Picking one of the crystals of space group I4/mmm by its band gap

Among 14 crystals of space group I4/mmm, one with a band gap of 3.2 eV is wanted. Results within 0.2 eV count as a match. The band gap comes from PBE0@PBE calculations in GPAW, done for one candidate after another. The structures used here come from an earlier relaxation with PBEsol.

The table below shows the known mean atomic mass of each candidate.

```
candidate   mean atomic mass (u)
Ba2HfO4                       74
Li2Ta2PbO7                    58
Ca4As2O                       47
Sr2ZnN2                       54
SrLi2Nb2O7                    33
Rb2HgF4                       64
Pb3Te2Se                     159
Li2PbSb2O7                    48
K2MgCl2F2                     30
Bi2SeO2                      106
Na2PtH4                       35
Rb2HgO2                       81
Mg2ZnO3                       27
Al2GaN3                       28
```

Earlier results for crystals of space group I4/mmm show a trend. Those with a higher mean atomic mass mostly have a smaller band gap. We use this to guide the choice.

1. The first crystal to be calculated is Ba2HfO4. It gives 5.7 eV.
2. This is too high. The next choice is Bi2SeO2, which has a higher mean atomic mass of 106 u. Its result is 1.8 eV.
3. From the last two results, a straight line points to a mean atomic mass near 95 u. Among those left, Rb2HgO2 has the closest value, 81 u. The calculation gives 4.4 eV.

After three runs, no matching crystal was found. The search rule and the earlier results set the expected mean atomic mass between 81 u and 106 u. However, no untried candidate has a mean atomic mass in this interval. The nearest result belongs to Rb2HgO2, with a value of 4.4 eV.